Finding the pressure that gives TaVS5 (I4mm) a chosen volume per atom

Here we search for one setting. What pressure brings the volume per atom of TaVS5 (I4mm) to 29.391 Å³? We accept any result within 0.200 Å³. The runs use SIESTA 5.4.2 with PBE. Runs are possible at 0, 1.5, 3, 4.5 and 6 GPa, and at no other setting.

Run one, at 0 GPa, gives 31.430 Å³. We are too high at the moment. Recall that pressure lowers the volume per atom. This points us to 3 GPa, which gives 29.382 Å³. That is within the tolerance, so the search ends. We can go one step further on paper. Interpolating between runs, 29.391 Å³ exactly would come at about 2.99 GPa.